The aim is to find, among 12 films that contain gallium, one with an ionisation energy of 6.67 eV to within 0.08 eV. Each candidate was calculated in turn with PBEsol in VASP 6.6.1.

Previous calculations provide the band gap for every candidate, listed below.

```
candidate         crystal structure                   film  band gap (eV)
AlGaInBiSb4(100)                I-4                  6.4 Å          0.646
AlGaO3(001)                    C2/m                 16.7 Å          1.913
AlGa3InAs5(010)                Imm2                  4.1 Å          1.308
Al2GaN3(100)                 Cmc2_1                  4.7 Å          1.838
LuGaO3(001)                    C2/m                 17.9 Å          1.654
LiGaS2(10-10)                 P-3m1                 18.3 Å          1.297
VGaC2(11-20)                    R3m                  8.2 Å          0.465
LiGaPb2O6(10-10)              P-31m                 14.0 Å          0.233
Ga3Sb2As(100)                 I-4m2                 10.6 Å          0.377
Sr3GaN3(0001)                P6_3/m                 10.7 Å          0.705
GaAlP2(11-20)                     –  8 Å, P at the surface          1.210
GaInS2(100)                  Pmn2_1                  7.5 Å          1.389
```

Earlier results for films that contain gallium suggest that the ionisation energy is mostly higher where the band gap is larger, and the search uses this as a guide. We began with GaInS2(100), which gives 5.90 eV. Since the value falls short, we chose Al2GaN3(100), with a larger band gap of 1.838 eV, and obtained 5.48 eV. The result for Al2GaN3(100) moved away from the target, against the rule of thumb, so the band gap is not all that counts. The search continues. Since the value falls short, we chose AlGaO3(001), with a larger band gap of 1.913 eV, and obtained 6.69 eV. So this is the one, and the search is complete after three runs.